### Crystals that contain selenium: looking for a given maximum zone-centre phonon frequency without LO shift

Our goal is a maximum zone-centre phonon frequency without LO shift of 146.0 cm⁻¹, within 7.0 cm⁻¹, among 13 crystals that contain selenium. We run PBE+D3(BJ) in VASP 6.6.1 on one candidate at a time.

We start from the mean nearest-neighbour distance of each candidate, which earlier calculations provide. The table shows the values.

| candidate | structure | mean nearest-neighbour distance (Å) |
|---|---|---|
| SbSeBr | Pnma | 2.7626 |
| GeSeS | P2_1/m | 2.4608 |
| Re2SeS3 | P3m1 | 2.4147 |
| In8TeSe4S3 | P3m1 | 2.6395 |
| Re2Se3S | P-6m2 | 2.4855 |
| Te5Se | C2 | 2.7963 |
| AlGaTeSe2 | R3m | 2.6181 |
| InSbSe3 | R3m | 2.7688 |
| Ga3InSeS3 | P3m1 | 2.4256 |
| Ga2Se3 | R-3m | 2.5511 |
| SiSe2 | Ibam | 2.2967 |
| SnSeS | I2_12_12_1 | 2.4733 |
| Ge2SeS3 | P3m1 | 2.4464 |

Among crystals that contain selenium, a larger mean nearest-neighbour distance mostly goes with a lower maximum zone-centre phonon frequency without LO shift, according to earlier results. That helps us decide which candidate to try.

1. First we calculate GeSeS and get 346.0 cm⁻¹.
2. Too high. We pick Te5Se, whose mean nearest-neighbour distance is larger at 2.7963 Å, and obtain 148.5 cm⁻¹.

This is the crystal we were looking for, so the search stops here.